# Selecting from crystals that contain nitrogen by minimum direct gap

The task is to find, among 11 crystals that contain nitrogen, a crystal whose minimum direct gap is 1.917 eV to within 0.100 eV. Candidates are computed one by one with PBEsol in CP2K 2026.2. The geometries used here come from an earlier relaxation with PBE. The candidates and their known mean atomic masses are as follows.

```
candidate          mean atomic mass (u)
Al7BN8 (P3m1)                        19
Si5PbN8 (Pm)                         33
YScAlN3 (I4mm)                       34
AlGaBN3 (P3m1)                       25
Ti2N2O (Cmc2_1)                      28
Lu2AlGa2N5 (I4mm)                    59
AlNO4 (P3_121)                       17
YAlN2 (C2/m)                         36
Ge5SnN8 (R-3m)                       42
TiSi2N4 (Cc)                         23
Ga2InBN4 (P3m1)                      40
```

Earlier results for crystals that contain nitrogen show that those with a higher mean atomic mass mostly have a smaller minimum direct gap. This guides the choice of the next candidate.

Our first choice is AlNO4. Its minimum direct gap is 5.271 eV. The value exceeds the target, so we turn to a crystal with a higher mean atomic mass. For Ge5SnN8, at 42 u, the result is 1.068 eV. A linear estimate based on the last two results suggests a mean atomic mass of about 37 u. We therefore calculate YAlN2, whose mean atomic mass of 36 u is the nearest remaining, and find 2.015 eV. So this crystal is the answer, matching 1.917 eV closely enough.